This report covers a search among 13 crystals of space group P-4m2 for a density of states near the Fermi level of 0.44 states/eV per atom within 0.02 states/eV per atom. Each candidate is calculated separately with rev-vdW-DF2 in VASP. Starting point: volume per atom per candidate, from earlier calculations.

| candidate | volume per atom (Å³) |
|---|---|
| MnFeTe2 | 21.547 |
| CrTl2Fe3Se4 | 19.741 |
| FeCoTe2 | 21.328 |
| CrCuTe2 | 24.419 |
| CrTl2Ni3Se4 | 20.490 |
| CrFeSe2 | 18.690 |
| FeCoSe2 | 17.905 |
| SiGe2Pb | 26.971 |
| Zn3CrTl2Se4 | 23.637 |
| MnFeSe2 | 18.103 |
| FeNiSe2 | 17.944 |
| Fe3CoTe4 | 21.270 |
| ZnGeSb2 | 24.939 |

In earlier results for crystals of space group P-4m2, volumes per atom and densities of states near the Fermi level mostly moved in opposite directions: a larger volume per atom, a lower density of states near the Fermi level. This trend guides the selection here. First candidate: CrFeSe2. Calculated density of states near the Fermi level: 0.51 states/eV per atom. Above target. The next candidate, CrTl2Fe3Se4, has a larger volume per atom of 19.741 Å³ and returns 0.70 states/eV per atom. The value for CrTl2Fe3Se4 went the wrong way, which shows that volume per atom is not all that counts. The search proceeds. Since the result is above target, Zn3CrTl2Se4 is chosen for its larger volume per atom of 23.637 Å³. It gives 0.43 states/eV per atom. This is the crystal that was looked for, and the search ends.